I looked for the biaxial strain in its plane that gives NiSb2Te4 (single layer) a density of states near the Fermi level of 0.92 states/eV per atom, allowing 0.01 states/eV per atom either way. The calculations use PBE in FLEUR MaX-R8.1. The available runs cover 0, +1, +2 and +3 % and nothing in between.

The run at 0 % comes out at 0.77 states/eV per atom. My first run used a setting at one end of the available range, and the value came out too low. That left only the settings on one side. I ran +2 % next, and it gave 0.92 states/eV per atom. This result meets the target within the tolerance, and two runs were enough.